For Al2AsP (R3m), the lattice parameter a depends on the pressure. The aim is a lattice parameter a of 3.875 Å, within 0.004 Å. We calculate it with revPBE+D3(BJ) in CP2K. Calculations are available only at the following settings: 0, 1.5, 3 and 6 GPa.

The first run, at 0 GPa, gives 3.895 Å. So far the result is too high. It is known that pressure usually shortens the lattice parameters. The search therefore moves to 3 GPa. The value there is 3.852 Å.

The last two runs define a straight line. It meets the target at roughly 1.4 GPa. The closest setting available is 1.5 GPa, with a result of 3.873 Å. This is within the tolerance. No further run is needed.

The following table summarises the runs. The order is that in which they were carried out.

| pressure (GPa) | a (Å) |
|---|---|
| 0 | 3.895 |
| 3 | 3.852 |
| 1.5 | 3.873 |